This search covers 14 crystals of space group P4/mmm. The aim is a minimum direct gap of 3.753 eV, within 0.200 eV, calculated with HSE06@PBE in GPAW 26.7.0, one crystal after another. We take structures that were relaxed beforehand with r2SCAN, not with the method of these calculations. Known beforehand for all candidates, the mean atomic mass is:

| candidate | mean atomic mass (u) |
|---|---|
| Rb2SnPbF6 | 61.08 |
| Mg2ZrHfO6 | 41.43 |
| K2PtBr4 | 84.70 |
| BaTaNO2 | 72.86 |
| Tl2SnPbF6 | 84.87 |
| CsBr2F | 77.93 |
| Ba4SrSn5O15 | 58.82 |
| HfPbSO2 | 89.95 |
| BaCaZr2O6 | 45.59 |
| RbHf2GaO6 | 60.82 |
| K2SnPbF6 | 51.81 |
| YInF6 | 39.71 |
| Sr3ZrHf2O9 | 57.00 |
| K2PdCl4 | 46.63 |

For crystals of space group P4/mmm, earlier results link a higher mean atomic mass to a smaller minimum direct gap in most cases. That guides which candidate comes next. First candidate: K2PdCl4. Its minimum direct gap comes out at 3.100 eV. Below target, so a lower mean atomic mass is next: YInF6 (39.71 u) gives 7.285 eV. We fit a straight line to the last two results and find a mean atomic mass of about 45.55 u. Among the rest, BaCaZr2O6 (45.59 u) is nearest. It gives 5.471 eV. The search stops here after three runs. The results so far and the search rule put the wanted mean atomic mass between 45.59 u and 46.63 u, but none of the untried candidates falls in that range. The closest result is 3.100 eV for K2PdCl4.